Goal: find, among 13 crystals of space group P-4m2, a crystal whose lattice parameter a is 4.0267 Å within 0.0400 Å. Calculations use rSCAN in GPAW, one candidate at a time. Already available for every candidate is the mean atomic mass, listed here.

```
candidate  mean atomic mass (u)
B2SbP                     43.59
Al2AsP                    39.96
HgCdSe2                  117.74
TaAlO4                    45.32
GaAlAs2                   61.64
GaAlSb2                   85.06
Si3C                      24.07
ScTaO4                    48.32
Be2SeS                    32.26
LaTaO4                    63.98
TlCuS2                    83.01
In2SbAs                  106.58
Ga2AsP                    61.34
```

Previous data on crystals of space group P-4m2 link a higher mean atomic mass to a larger lattice parameter a in most cases, and that steers which candidate comes next. A first calculation on Al2AsP returns 3.9417 Å. Since this falls short, a candidate with a higher mean atomic mass is chosen: TaAlO4 (45.32 u), which returns 3.3813 Å. This goes the wrong way, with TaAlO4 further from the target than the previous candidate. More than mean atomic mass matters here, and the search carries on. With the value too low, TlCuS2 comes next for its higher mean atomic mass of 83.01 u, and it gives 3.9897 Å. Close enough to 4.0267 Å. This crystal is the one, found after three runs.